Here the band gap of MgSnS2 (P4/nmm) should come out at 0.41 eV, within 0.01 eV. The unknown is the pressure. We search for it with rVV10 runs in Quantum ESPRESSO 7.5. We can only run the calculations at 0, 2, 4 and 6 GPa.

At 0 GPa, the starting point, the value is 0.56 eV. Starting at an extreme setting gave a value that was too high. Only one direction is now open. The next run uses 4 GPa and returns 0.41 eV. That is close enough to 0.41 eV. The search stops after two runs.